The strain normal to the plane of TiSi2O6 (C2) is to be brought to −0.24 %, with a tolerance of 0.04 %, by varying the biaxial strain in the (001) plane. All values are obtained from PBE calculations in VASP 6.6.1. Only a limited set of settings is available for the calculations, namely -1.5, -0.75, +0.75 and +1.5 %.

A first run is made at −1.5 %, and a value of 0.32 % is obtained.

The next setting is fixed by the observation that a crystal that is stretched in a plane usually gets thinner across it. As the present value is too high, the run is made at +0.75 %. It gives −0.24 %. The required value, −0.24 %, is reproduced within the tolerance, and the search is concluded.